The question addressed was at what pressure the lattice parameter a of TiAlCu2 (Heusler) would be 5.8457 Å, with a tolerance of 0.0090 Å. It was answered by a series of PET-OMAD-S calculations in UPET 0.3.1. Only the settings 0, 4, 8 and 16 GPa were accessible to the calculations.

The search began at 0 GPa, where the result was 5.9568 Å. The current value was too high, and because pressure usually shortens the lattice parameters, the search turned to the side this implied. At 4 GPa the result was 5.9004 Å. A linear estimate from the last two runs placed the target near 7.9 GPa. The run was made at the closest available setting, 8 GPa, and gave 5.8508 Å. This value satisfied the tolerance set for the target, and the search finished after three runs in total.